The task is to find, among 10 crystals of space group Cm, a crystal whose band gap is 0.56 eV to within 0.10 eV. Each candidate is calculated in turn with G0W0@PBE, using VASP. Before these calculations, all structures were relaxed with a different method, r2SCAN. For each candidate we already know the mean atomic mass, as listed below.

| candidate | mean atomic mass (u) |
|---|---|
| Ga3As2P | 65.0 |
| BaZr2PbO6 | 62.3 |
| In3AsP2 | 80.2 |
| Zn3CdO4 | 46.6 |
| YScGa4N6 | 41.4 |
| YScIn2N4 | 52.4 |
| Si6GeSn | 45.0 |
| Ge5Te4S | 90.6 |
| KPH2SO3 | 19.0 |
| HfGa2MoO8 | 45.2 |

For crystals of space group Cm, earlier results suggest that a higher mean atomic mass mostly goes with a smaller band gap. This trend helps us decide which candidate to try next.

1. We begin the search with HfGa2MoO8, obtaining a band gap of 3.40 eV.
2. Too high. A crystal with a higher mean atomic mass should bring us closer, so we try Ga3As2P with 65.0 u, which gives 1.64 eV.
3. A straight line through the last two results puts the target at a mean atomic mass of about 77.1 u. Nearest remaining: In3AsP2 (80.2 u), which gives 0.77 eV.
4. From the last two results, a linear estimate gives a mean atomic mass of roughly 83.9 u. Among the candidates left, Ge5Te4S is nearest with 90.6 u. The result is 0.63 eV.

This is the crystal we wanted, found after four runs.